This entry documents a search among 9 point defects in crystals that contain vanadium for a maximum gap near the Fermi level of 1.84 eV (tolerance 0.09 eV), evaluating candidates individually with r2SCAN+rVV10 in the unnamed code. The table below lists, for each candidate, the distance to the site's neighbours obtained in earlier calculations.

```
candidate  crystal structure                      defect  mean distance to neighbours (Å)
ScVO4               I4_1/amd  Hf-doped, cell of 48 atoms                           1.9263
CaV2O6                  C2/m  Se-doped, cell of 54 atoms                           2.1873
YVO4                  I4_1/a  Ta-doped, cell of 24 atoms                           1.8610
VFeBi           half-Heusler  Ta-doped, cell of 24 atoms                           2.5698
Sr3V2O8                 R-3m  Nb-doped, cell of 26 atoms                           1.8315
MgVO2                   C2/m  Sr-doped, cell of 32 atoms                           2.3138
MgVO3                   Cmcm  Fe-doped, cell of 40 atoms                           1.7269
Mg2VO3                  Immm   N-doped, cell of 36 atoms                           2.0801
Ca2VO3                  C2/m  Cr-doped, cell of 48 atoms                           2.2159
```

The choice of candidate is guided by earlier results for point defects in crystals that contain vanadium: where the distance to the site's neighbours is larger, the maximum gap near the Fermi level is mostly smaller. Calculated first, Ta-doped YVO4 has a maximum gap near the Fermi level of 3.22 eV. To bring the result down, a crystal with a larger distance to the site's neighbours is chosen, namely Se-doped CaV2O6 at 2.1873 Å, and it yields 1.90 eV. The search therefore ends with this crystal, having required two runs in total.